Aim: find among 10 crystals of space group R3m one whose maximum atomic spin moment is 4.2 μB, within 0.2 μB. Candidates are run one by one with PBE in CP2K. The geometries used here come from an earlier relaxation with PBEsol. The density of states near the Fermi level of each candidate is known from earlier calculations:

| candidate | DOS within 0.2 eV of the Fermi level (states/eV per atom) |
|---|---|
| CaRu2PbO6 | 1.0 |
| Ti2Cr2MoN5 | 1.0 |
| CrCdTe2 | 0.5 |
| NbCrCN | 0.3 |
| Zr2VMo2N5 | 0.5 |
| V2CoNiSi2 | 0.9 |
| CoCu2Ag | 0.6 |
| HfTi2Cr2N5 | 0.9 |
| NbCrSiC | 0.7 |
| Mn2NiCuSb2 | 0.3 |

Earlier results for crystals of space group R3m show that those with a higher density of states near the Fermi level mostly have a smaller maximum atomic spin moment, which guides the choice here. First up is Mn2NiCuSb2, which gives 4.5 μB. Too high. Moving to a higher density of states near the Fermi level, we try CrCdTe2 (0.5 states/eV per atom), which gives 4.3 μB. That matches the target of 4.2 μB. Search closed after two runs.